Which biaxial strain in the (001) plane gives ScAlN2 (P-4m2) a maximum zone-centre phonon frequency without LO shift of 675.04 cm⁻¹, within 2.00 cm⁻¹? To find out, we calculate the maximum zone-centre phonon frequency without LO shift with PBEsol in Quantum ESPRESSO at several settings. Only the settings -2.4, -1.6, -0.8 and 0 % are open to calculation, and no values in between can be tried.

The first run, at 0 %, gives 656.17 cm⁻¹. Starting at an end of the range gave a value that was too low. That leaves a single direction to search in, and the next choice is -0.8 %. It yields 666.27 cm⁻¹. A linear estimate from the last two runs puts the target near -1.49 %. The nearest setting we can use is -1.6 %, and it gives 676.29 cm⁻¹. The search is finished, since this value is close enough to 675.04 cm⁻¹. It took three runs.